# Target minimum direct gap of SrZrO3 (Imma): scan over biaxial strain in the (001) plane

Calculations with HSE06@PBE in GPAW were run for SrZrO3 (Imma) to find the biaxial strain in the (001) plane giving a minimum direct gap of 5.492 eV, within 0.004 eV. The crystal structures had been relaxed beforehand with PBE. Runs were limited to -2.4, -1.6, -0.8 and 0 %, and the answer was sought among these settings only.

At -0.8 %, the first calculation gave 5.570 eV. This came out too high, but one run alone did not show the direction, so a second run followed at 0 %, giving 5.574 eV. The result moved further from the target, so the search switched direction to -1.6 %, giving 5.539 eV. The last step went the right way but not far enough, so the next run was made further on, at -2.4 %. It gave 5.492 eV. This was close enough to the target, and we stopped the search at that point.

Each run described above appears in the table that follows, in the order in which it was carried out.

\begin{tabular}{lr}
\hline
strain (\%) & minimum direct gap (eV) \\
\hline
-0.8 & 5.570 \\
0 & 5.574 \\
-1.6 & 5.539 \\
-2.4 & 5.492 \\
\hline
\end{tabular}